# Identifying a candidate with the required minimum direct gap among crystals of two elements

The aim is to find which of 10 crystals of two elements has a minimum direct gap of 8.008 eV, to within 0.100 eV. The minimum direct gap is calculated for one candidate at a time with r2SCAN+D3(BJ) in GPAW 26.7.0. Structural relaxation was carried out separately, with PBEsol, before the present calculations were run.

For each candidate, the mean atomic mass is available in advance, as follows.

| candidate | mean atomic mass (u) |
|---|---|
| HgF2 (fluorite) | 79.5 |
| Ga2O3 (Cmcm) | 37.5 |
| Ga2O3 (R-3c) | 37.5 |
| BaS2 (I4/mmm) | 67.2 |
| MgF2 (fluorite) | 20.8 |
| CdP2 (Pna2_1) | 58.1 |
| InSb (wurtzite) | 118.3 |
| B2Te5 (I4/m) | 94.2 |
| Ga2Te5 (I4/m) | 111.1 |
| Cs2S3 (Cmc2_1) | 72.4 |

For crystals of two elements, previous results indicate that the minimum direct gap is mostly smaller where the mean atomic mass is higher, and the search makes use of this. A first calculation, for Cs2S3, returns 1.725 eV. Since the result is below the target, MgF2 is chosen next for its lower mean atomic mass of 20.8 u. Its result is 7.963 eV. This is the crystal that was sought, and the search ends here.